The aim is to find the biaxial strain in the (0001) plane at which the c-axis Drude plasma energy of Re (hcp) comes to 8.19 eV, within 0.07 eV. Calculations with PBEsol in Quantum ESPRESSO are used for this. Only the settings -2.4, -1.2, 0, +1.2 and +2.4 % are available for runs.

A first run is made at 0 %. It gives 8.83 eV. The value is too high, but a single run does not indicate the direction. A second run at -2.4 % gives 9.60 eV. By a linear estimate from the last two runs, the target lies near +2.0 %. The closest available setting, +2.4 %, gives 8.21 eV. This is within the tolerance, and the search ends here.

All runs described above are listed below in the order in which they were made.

```
strain (%)  c-axis Drude plasma energy (eV)
0                                      8.83
-2.4                                   9.60
2.4                                    8.21
```